Tuning the mean nearest-neighbour distance of GeO2 (rutile) by thickness of a film with (100) faces

The aim is the thickness of a film with (100) faces at which GeO2 (rutile) has a mean nearest-neighbour distance of 1.855 Å, within 0.002 Å. Runs with PBEsol in Quantum ESPRESSO are used to find it. The available settings are limited to 4.4, 6.6, 8.9 and 11.1 Å.

The first run, at 4.4 Å, gives 1.822 Å. An end-of-range setting was used first. Its value was too low, and only one direction was left open. The next run, at 6.6 Å, gave 1.848 Å. The change was in the right direction but too small. Going further, to 8.9 Å, gives 1.855 Å. The value is close enough to the target, so no further run is needed. The search took three runs.